This page tracks a search for the biaxial strain in the (0001) plane that brings the strain normal to the plane of Ta2NbN3 (P-6) to -0.54 % within 0.07 %, with each run done in UPET 0.3.1 at the PET-OMat-S level. Runs are only possible at the following settings: -1.5, -0.75, +0.75 and +1.5 %.

At +0.75 %, the first calculation yields -0.37 %.

Our current value is too high. Physics points the way here: a crystal that is stretched in a plane usually gets thinner across it. Following that, we moved to +1.5 % and obtained -0.74 %.

The search ends without a setting that meets the tolerance. The target of -0.54 % lies between the results for the neighbouring settings +0.75 % and +1.5 %, but neither comes close enough. The nearer of the two is +0.75 %, with -0.37 %, and a straight line between the two results reaches the target at about +1.09 %.